### Screening gallium-doped crystals for a chosen substitution energy

This section records a search among 12 gallium-doped crystals for one with a substitution energy of −0.551 eV, within 0.060 eV. Each candidate was calculated in turn with SevenNet-l3i5 in SevenNet 0.13.0.

For each candidate, the change in volume per atom is already known from earlier calculations. I collect these values in the following table.

| candidate | crystal structure | defect | change in volume (%) |
|---|---|---|---|
| FeCoPt2 | P4/mmm | Ga-doped, cell of 32 atoms | 0.0 |
| AlInSbAs | R3m | Ga-doped, cell of 28 atoms | −0.2 |
| YZn | CsCl type | Ga-doped, cell of 32 atoms | 0.0 |
| ZnIn4CdO8 | F-43m | Ga-doped, cell of 28 atoms | −2.3 |
| SrSi2 | P4_332 | Ga-doped, cell of 24 atoms | 0.7 |
| InN | wurtzite | Ga-doped, cell of 36 atoms | −1.7 |
| SiGe | zinc blende | Ga-doped, cell of 32 atoms | 0.6 |
| Nb3Al5 | Pmmm | Ga-doped, cell of 32 atoms | −0.1 |
| HfGeO4 | P6_3mc | Ga-doped, cell of 36 atoms | 1.3 |
| MgVAs2 | P6_3/mmc | Ga-doped, cell of 32 atoms | 1.6 |
| Si2Sn | Cm | Ga-doped, cell of 36 atoms | −1.2 |
| Si4Ge5Sn | I-4 | Ga-doped, cell of 30 atoms | 0.6 |

For gallium-doped crystals, earlier results indicate that a larger change in volume per atom mostly goes with a higher substitution energy, and I chose the candidates with this in mind.

A first run for Ga-doped MgVAs2 gives 0.713 eV.

Too high, so I looked for a smaller change in volume per atom and took Ga-doped AlInSbAs (−0.2 %). The result is 0.131 eV.

A straight line through the last two results puts the target at a change in volume per atom of about −2.3 %. Of the remaining candidates, Ga-doped ZnIn4CdO8 comes nearest, at −2.3 %. It gives −0.508 eV.

So this is the crystal that the search was meant to find, reached after three runs.